The change in volume per atom of 10 point defects in crystals that contain sulfur is calculated one candidate at a time, with PBEsol in Quantum ESPRESSO 7.5, until one comes within 0.10 % of 2.48 %. The candidates and their distances to the site's neighbours, taken from earlier calculations, are as follows.

```
candidate	crystal structure	defect	mean distance to neighbours (Å)
ZnHgSeS	P3m1	P-doped, cell of 36 atoms	2.3092
ScTlS2	P6_3/mmc	N-doped, cell of 32 atoms	2.0638
Zn2Cd2SeS3	Cm	Ga-doped, cell of 32 atoms	2.4198
MgZn2S3	R3m	Ga-doped, cell of 24 atoms	2.4441
Ag3SbS3	R3c	Bi-doped, cell of 28 atoms	2.6159
ZnIn2S4	I-4	25% Sn	2.5732
ZrSO	P2_13	Sb-doped, cell of 24 atoms	3.0394
Pb3SeS2	I4/mmm	I-doped, cell of 30 atoms	3.2644
NbSF2	P4/mmm	Sc-doped, cell of 32 atoms	2.0458
Be5SO4	R3m	As-doped, cell of 40 atoms	2.0815
```

In selecting candidates, use was made of the observation that point defects in crystals that contain sulfur with a larger distance to the site's neighbours mostly have a larger change in volume per atom, according to earlier results.

Starting with P-doped ZnHgSeS, the calculated value is −1.03 %. Since the result is too low, I-doped Pb3SeS2 is chosen next for its larger distance to the site's neighbours of 3.2644 Å. Its calculated value is 2.50 %. Its value lies within the tolerance, and it is thus the crystal sought.